The question is which of 14 crystals of four elements has a mean nearest-neighbour distance of 2.066 Å, to within 0.020 Å. We answer it with PBEsol calculations in SIESTA, one candidate at a time.

We list the known mean atomic mass of all candidates below.

```
candidate,structure,mean atomic mass (u)
HfNbV2N4,P3m1,54
TiSnPb2O6,P4/mmm,68
Mg2Ag2CO,R3m,49
Ti4MnFeO8,F-43m,31
CuPbSO,Pmmm,80
Si4Ge4SnC,R3m,53
Ga2In2AsN3,Pm,61
GaInSbN,R3m,80
GaAg2BiS4,I-42m,78
AlGaPN,P3m1,35
GaIn5As5P,Cm,87
In2H2Cl3F,Fmmm,45
ScAlCdPt,F-43m,95
Sr2TaAlS6,C2/m,58
```

Earlier results for crystals of four elements show that those with a higher mean atomic mass mostly have a larger mean nearest-neighbour distance, and this trend guides the choice among the candidates.

1. The search begins with GaAg2BiS4, which yields 2.414 Å.
2. Being above the target, this points to a crystal with a lower mean atomic mass, and Mg2Ag2CO, at 49 u, yields 2.233 Å.
3. Since the result is too high, the next candidate has a lower mean atomic mass. For AlGaPN (35 u), we obtain 2.070 Å.

The result identifies this crystal as the one sought.